## Strain along [001] under uniaxial stress needed for the target minimum direct gap of Al2InSb3 (Cm)

At which strain along [001] under uniaxial stress does the minimum direct gap of Al2InSb3 (Cm) come to 2.09 eV, within 0.02 eV? We answer this with r2SCAN0 calculations in VASP 6.6.1. Structures come from an earlier relaxation with r2SCAN. Calculations can be run at 0, +1.5, +3 and +4.5 % and at no other settings.

We start at 0 % and obtain 2.46 eV. Result of the first run: too high, at the end of the range of settings. The search therefore continues on the one remaining side, with +3 %, which gives 2.23 eV. The last two runs, joined by a straight line, point to about +4.8 %. The nearest setting available is +4.5 %, which gives 2.08 eV. The result meets the target of 2.09 eV within tolerance, and the search is complete.